Here is the question. At which pressure does the lattice parameter c of AlBN2 (R3m) reach 13.9441 Å, within 0.0070 Å? We answer it with PBEsol calculations in VASP 6.6.1. There are runs at 0, 2.5, 5 and 10 GPa. Those are the only settings we can use.

At 0 GPa, the first run gives 14.0143 Å. Right now we are too high. From physics, pressure usually shortens the lattice parameters. So the next run should use 2.5 GPa. That run gives 13.9783 Å. Use the last two points for a linear estimate. That gives about 4.9 GPa. The available setting nearest to it is 5 GPa, with 13.9437 Å. That is close enough to the target. The search took three runs.